To find the pressure that gives WSnSe4 (P2/m) a volume per atom of 22.4 Å³ (within 0.1 Å³), we ran a series of rev-vdW-DF2 calculations in VASP 6.6.1. Keep in mind that the calculations are available at 0, 1, 2 and 3 GPa and at no other settings.

The first run, at 0 GPa, gives 24.0 Å³. At this point the result is too high. It is known that pressure lowers the volume per atom. Following that, the next run uses 1 GPa, and the value there is 23.3 Å³. From a linear estimate through the last two points, the target should be reached at roughly 2.3 GPa. Running at the nearest setting, 2 GPa, gives 22.9 Å³. A linear estimate from the last two runs puts the target near 3.2 GPa. We run at 3 GPa, the closest available setting, and get 22.4 Å³. This falls inside the tolerance, so no further runs are needed. In total the search took four runs.

All of the runs discussed so far are summarised below, in the order in which they were performed.

```
pressure (GPa)  volume per atom (Å³)
0                               24.0
1                               23.3
2                               22.9
3                               22.4
```